Question: which strain along [0001] under uniaxial stress gives Li2NbBiO6 (R-3) a band gap of 1.387 eV, to within 0.010 eV? Runs with VASP at the PBEsol level settle it. The calculations are limited to -1.5, 0, +1.5 and +3 %.

Starting at 0 %, we obtain 1.455 eV.

That is too high, and one run does not show which way to go, so a second run follows at +1.5 %. It gives 1.390 eV.

This lies close enough to the target of 1.387 eV, and the search is complete after two runs.